Target: a work function of 5.028 eV, within 0.060 eV, among 12 films with (111) faces. Calculations are PBE in Quantum ESPRESSO 7.5, one candidate per run.

Listing the mean nearest-neighbour distance of each candidate, taken from calculations done before:

<table>
<tr><th>candidate</th><th>crystal structure</th><th>film</th><th>mean nearest-neighbour distance (Å)</th></tr>
<tr><td>Ti2Al3(111)</td><td>–</td><td>12 Å, Ti at the surface</td><td>2.790</td></tr>
<tr><td>NbIr3(111)</td><td>–</td><td>9 Å, Ir at the surface</td><td>2.666</td></tr>
<tr><td>Ti2In5(111)</td><td>–</td><td>8 Å, Ti at the surface</td><td>2.984</td></tr>
<tr><td>Ag3Au(111)</td><td>Cu3Au type</td><td>7.2 Å</td><td>2.921</td></tr>
<tr><td>Ti3Sn(111)</td><td>Cu3Au type</td><td>9.6 Å</td><td>2.812</td></tr>
<tr><td>Al3In2(111)</td><td>–</td><td>12 Å, In at the surface</td><td>2.858</td></tr>
<tr><td>FeW3(111)</td><td>–</td><td>7 Å, Fe at the surface</td><td>2.552</td></tr>
<tr><td>Ir(111)</td><td>fcc</td><td>8.9 Å</td><td>2.700</td></tr>
<tr><td>Cu(111)</td><td>fcc</td><td>10.5 Å</td><td>2.557</td></tr>
<tr><td>Ta(111)</td><td>bcc</td><td>3.8 Å</td><td>2.566</td></tr>
<tr><td>GaFe3(111)</td><td>Cu3Au type</td><td>8.4 Å</td><td>2.529</td></tr>
<tr><td>Ni3Pd(111)</td><td>Cu3Au type</td><td>8.4 Å</td><td>2.526</td></tr>
</table>

From what I have seen before for films with (111) faces, the work function tends to fall as the mean nearest-neighbour distance rises. I pick candidates on that basis.

I started with Cu(111) and got 4.830 eV.

Below target. Next candidate: Ni3Pd(111), mean nearest-neighbour distance 2.526 Å, which is smaller. It gives 5.015 eV.

This is within tolerance, so the search ends here after two runs.